A target minimum direct gap among crystals that contain phosphorus

Task: find, among 17 crystals that contain phosphorus, a crystal whose minimum direct gap is 2.508 eV (tolerance 0.090 eV). Method: PBE, program: unnamed code, one candidate per run.

Earlier calculations give the mean nearest-neighbour distance for each candidate, as listed below.

| candidate | structure | mean nearest-neighbour distance (Å) |
|---|---|---|
| Ga7As6P | R3m | 2.463 |
| B6P | R-3m | 1.769 |
| Al6As5P | Cm | 2.441 |
| AlGa3In2P6 | P3m1 | 2.416 |
| Zr2As3PS12 | Pm | 2.186 |
| Al2B3P2N3 | Cm | 1.719 |
| Al6AsP5 | Cm | 2.343 |
| Al3InSb2P2 | R3m | 2.501 |
| Zn3P2 | P4_2/nmc | 2.365 |
| Al6Sb3AsP2 | Cm | 2.483 |
| InPS4 | I-4 | 2.141 |
| Ga4As3P | R3m | 2.446 |
| Al5AsP4 | Imm2 | 2.393 |
| Ga5As2P3 | R3m | 2.403 |
| ScPO4 | I4_1/amd | 1.659 |
| AgP2 | P2_1/c | 2.311 |
| GaP | wurtzite | 2.381 |

The choice is guided by earlier results for crystals that contain phosphorus: in these, a larger mean nearest-neighbour distance mostly comes with a smaller minimum direct gap.

We start with Zr2As3PS12. The result is 1.116 eV. The value is below the target. The next candidate, B6P, has a smaller mean nearest-neighbour distance of 1.769 Å and yields 2.509 eV. This is the crystal that was looked for. The search took two runs.